To find a crystal among 10 crystals of three elements with a minimum direct gap of 1.67 eV, within 0.20 eV, the candidates were calculated one by one with PBE0, using VASP 6.6.1. Prior to these calculations, r2SCAN had been used to relax the crystal structures.

Each candidate's mean atomic mass was available in advance and is shown in the table below.

```
candidate         structure  mean atomic mass (u)
Ti2SnO6                  C2                 34.49
HfSnO4                   Cm                 60.20
KMgBi                P4/nmm                 90.79
GaInSb2                 R3m                107.02
SrSnO3     cubic perovskite                 50.87
GaInN2                 P3m1                 53.14
Sc2Ti2O7               C2/m                 27.06
Sc3GaN4                C2/m                 32.58
AlCuS2                  R3m                 38.66
BaTiO3     cubic perovskite                 46.64
```

In selecting candidates, I relied on the trend found earlier for crystals of three elements: those with a higher mean atomic mass mostly showed a smaller minimum direct gap. The calculation for Sc3GaN4, the first candidate, gave 3.09 eV. As the result lay above the target, SrSnO3 was taken next for its higher mean atomic mass of 50.87 u, and it gave 4.67 eV. For SrSnO3 the result went the wrong way, which showed that the mean atomic mass alone did not determine the outcome. The search was nevertheless continued. To bring the value down, the search moved to a higher mean atomic mass: GaInSb2, with 107.02 u, gave 0.74 eV. Based on a linear estimate from the last two results, the target corresponded to a mean atomic mass of about 93.73 u. Next came KMgBi, the nearest remaining candidate (90.79 u), which gave 1.63 eV. This was the crystal that had been sought, and the search ended there.